Search among crystals of three elements for a target maximum lasting d-shell moment

Calculations with PBEsol+DMFT in w2dynamics 1.1.5 on the bands of Quantum ESPRESSO 7.5 are run on 13 crystals of three elements, one after the other, until one has a maximum lasting d-shell moment of 1.756 μB within 0.040 μB. The geometries used here come from a prior r2SCAN relaxation. DMFT describes the paramagnet at 600 K. The following table gives the maximum instantaneous d-shell moment of every candidate. The values come from earlier calculations.

| candidate | structure | max. instantaneous moment of a d shell (μB) |
|---|---|---|
| TaNbC2 | P-6m2 | 1.7 |
| Ni5AuSn6 | R-3 | 1.0 |
| Al2PtRu | P4/mmm | 1.4 |
| TiPbS3 | cubic perovskite | 1.5 |
| TiSiS4 | I4_1/amd | 1.5 |
| V2W3C5 | P-6m2 | 1.7 |
| MoSnO4 | I4_1md | 2.2 |
| Ta3MoC4 | Pmmm | 1.7 |
| Co3Ni3Ir | R3m | 1.7 |
| Al4CuMo | I4/mmm | 1.7 |
| TiAl3Ni2 | P-3m1 | 1.7 |
| InNiSn | I4/mmm | 0.9 |
| BaRuO3 | cubic perovskite | 1.8 |

Earlier data on crystals of three elements show a trend. A larger maximum instantaneous d-shell moment mostly comes with a larger maximum lasting d-shell moment. A first calculation on TaNbC2 gives 0.051 μB. To bring the value up, a crystal with a larger maximum instantaneous d-shell moment is chosen. This is MoSnO4 (2.2 μB), which gives 1.758 μB. This meets the target of 1.756 μB. The search ends here.